Finding a target surface energy among films with (110) faces

You wanted to know which of the 9 films with (110) faces has a surface energy of 3.8 J/m², within 0.1 J/m². Since the surface energy has to be calculated for one candidate at a time, I ran them one after another with PBE in VASP. For each candidate, the mean nearest-neighbour distance is known from earlier calculations. Here they are:

| candidate | crystal structure | film | mean nearest-neighbour distance (Å) |
|---|---|---|---|
| LiCdAs(110) | half-Heusler | 11.2 Å | 2.7050 |
| KTl2Bi(110) | Heusler | 5.8 Å | 3.4670 |
| Al2NiPt(110) | Pmmm | 10.6 Å | 2.5163 |
| InP(110) | zinc blende | 10.4 Å | 2.5597 |
| CsKTe3(110) | Cmc2_1 | 6.9 Å | 3.1490 |
| GaP(110) | zinc blende | 17.5 Å | 2.3692 |
| VB(110) | rock salt | 7.6 Å | 2.0990 |
| FeNi2(110) | I4/mmm | 3.6 Å | 2.4201 |
| CaB6(110) | Pm-3m | 14.7 Å | 1.8600 |

Earlier results for films with (110) faces show that those with a larger mean nearest-neighbour distance mostly have a lower surface energy, and I used this to guide the choice. To begin with I took KTl2Bi(110), which gave 0.2 J/m². Being too low, the result pointed to a crystal with a smaller mean nearest-neighbour distance. That was VB(110), at 2.0990 Å, with a result of 3.9 J/m². That makes this crystal the one being looked for, and the search stops here.